The task is to find the pressure that brings the mean nearest-neighbour distance of Ge2PbC (P3m1) to 2.236 Å, within 0.001 Å. Each run is a rev-vdW-DF2 calculation in VASP 6.6.1. Runs are available only at 0, 0.5, 1, 1.5 and 2 GPa.

First run: at 0 GPa, the result is 2.248 Å. At this point the value is too high. A known fact helps here: pressure usually brings the atoms closer together. It points the search toward 1 GPa. The value for 1 GPa is 2.240 Å.

Fitting a straight line to the last two runs gives about 1.50 GPa. So the next run is at 1.5 GPa. It gives 2.236 Å. This meets the target within the tolerance. The search took three runs.

Below, each run appears once, in the order in which it was made.

| pressure (GPa) | mean nearest-neighbour distance (Å) |
|---|---|
| 0 | 2.248 |
| 1 | 2.240 |
| 1.5 | 2.236 |